Calculations with PBE+D3, performed in SIESTA 5.4.2, are used to locate the biaxial strain in the (0001) plane at which AlInO3 (R3c) has a minimum direct gap of 1.72 eV, within 0.03 eV. Relaxation of the crystal structures preceded these calculations and was carried out with PBE. Within this study, a crystal can be computed at 0, +1.5, +3 and +4.5 % only.

At +3 %, the starting point, the calculation returns 1.93 eV.

Because the value is above the target and its trend is not yet known, the next run is placed at +4.5 %. It gives 1.72 eV. That is close enough to the target of 1.72 eV, so the search stops after two runs.